## Search over the strain along [11-20] under uniaxial stress for a target volume per atom of Si (P6_3/mmc)

The aim is a volume per atom of 20.81 Å³ for Si (P6_3/mmc), within 0.02 Å³. The strain along [11-20] under uniaxial stress required is searched for with PBE in GPAW 26.7.0. No settings other than 0, +0.8, +1.6 and +2.4 % were considered in the runs.

The search is started at 0 %, which gives 20.50 Å³. So far the value is too low. +1.6 % is tried next, since stretching a crystal usually gives it more volume. It gives 20.71 Å³. A linear estimate from the last two runs places the target at about +2.36 %, so the nearest available setting, +2.4 %, is used. It gives 20.81 Å³. This result lies within the tolerance, so no further runs are made.